At what biaxial strain in the (0001) plane does the maximum zone-centre phonon frequency without LO shift of AlCuO2 (R-3m) reach 757.6 cm⁻¹, to within 1.0 cm⁻¹? We answer this with calculations using PBEsol in VASP 6.6.1. We are restricted to the settings -1.6, -0.8, 0, +0.8 and +1.6 %, and no other runs can be performed.

We begin at 0 % and obtain 753.4 cm⁻¹. We are below the target and do not yet know the direction to move in, so we calculate at +0.8 % as well and get 748.7 cm⁻¹.

From a linear estimate through the last two runs, the target should lie near -0.71 %. The closest setting on offer is -0.8 %, which gives 758.1 cm⁻¹. Since this is close enough to the target of 757.6 cm⁻¹, no further runs are needed.